From 10 crystals that contain zinc, a crystal is to be identified whose Young's modulus is 168.68 GPa, within 5.00 GPa. The Young's modulus is obtained one candidate at a time from MACE-MPA-0 calculations in MACE.

The volume per atom of each candidate is known from earlier calculations and is listed below.

| candidate | volume per atom (Å³) |
|---|---|
| ZnCd2NiSe4 (Pm) | 25.54 |
| Mn2ZnCdS4 (Pm) | 22.62 |
| LiZnGe (P6_3mc) | 16.72 |
| MgZnAl4Te8 (F-43m) | 28.75 |
| Mg2Zn2SeS3 (P3m1) | 22.70 |
| ZnGaS2Cl (P2/m) | 21.60 |
| Mg3ZnSi2O8 (R-3m) | 9.86 |
| Ca2MgZn2O5 (R3m) | 14.68 |
| ZnCu2PbTe4 (Aem2) | 30.80 |
| TiZn2SnO6 (C2/m) | 12.65 |

Among crystals that contain zinc, the Young's modulus has in earlier results mostly fallen as the volume per atom rises, and the search is guided accordingly. Starting with Mg2Zn2SeS3, the calculated Young's modulus is 63.41 GPa. Since the value is too low, a candidate with a smaller volume per atom is chosen, namely TiZn2SnO6 (12.65 Å³). The calculation gives 168.86 GPa. This crystal is therefore the one sought, and the search ends.